**The transverse strain of Ca3Cu2Cl2O4 (I4/mmm) as a function of strain along [001] under uniaxial stress**

The aim is to find the strain along [001] under uniaxial stress that brings the transverse strain of Ca3Cu2Cl2O4 (I4/mmm) to -0.12 %, to within 0.03 %. Calculations use PBEsol in the unnamed code. Only the settings -2.4, -1.2, +1.2 and +2.4 % are available for runs.

A first run at +2.4 % returns -0.23 %. So far the result is too low. Given that a crystal that is stretched in one direction usually shrinks across it, +1.2 % is the natural next step, and it gives -0.12 %. Since this falls within the tolerance, no further run is needed.